# Finding the biaxial strain in the (0001) plane that brings RuBr3 (P6_3/mcm) to a chosen strain normal to the plane

At which biaxial strain in the (0001) plane does the strain normal to the plane of RuBr3 (P6_3/mcm) reach 0.61 %, within 0.05 %? Calculations with PBE+D3(BJ) in GPAW answer this. Only the settings -2.4, -1.2, +1.2 and +2.4 % are available for calculation.

The first run, at +2.4 %, gives −0.42 %. The current value is too low. It is known that a crystal that is stretched in a plane usually gets thinner across it, so the search shifts to +1.2 % and finds −0.24 %. Still short of the target, we push on to −2.4 %, which returns 0.58 %. The value falls inside the tolerance around the target, which ends the search after three runs.